# Looking through crystals that contain copper for a suitable minimum direct gap

The task is to find which of 9 crystals that contain copper comes to a minimum direct gap of 1.51 eV, allowing 0.04 eV. The candidates are calculated with vdW-DF-C09 in SIESTA, one at a time.

The following table shows the formation energy of the candidates, which is known from earlier calculations.

```
candidate          formation energy (eV/atom)
LaCuSeO (P4/nmm)                       -2.125
Al2Cu2SeS3 (C2)                        -0.884
ScGaCu2O4 (P2/m)                       -1.974
V2CuHO6 (R3)                           -1.904
ScInCu2O4 (P2/m)                       -1.868
Ga2Cu2SeS3 (C2)                        -0.654
Cu2BrCl (P3m1)                         -0.400
ScGaCu2O4 (P-3m1)                      -2.006
GaInCu2O4 (P-3m1)                      -1.297
```

Earlier results for crystals that contain copper show that those with a higher formation energy mostly have a lower value of the minimum direct gap. This was used to guide the choice of candidates. Starting with ScInCu2O4, the minimum direct gap comes out as 1.35 eV. Since the result is below the target, a crystal with a lower formation energy is chosen next. This is ScGaCu2O4 (P-3m1), whose formation energy is -2.006 eV/atom, and it gives 1.51 eV. Since this lies within the tolerance, this crystal is the one being searched for.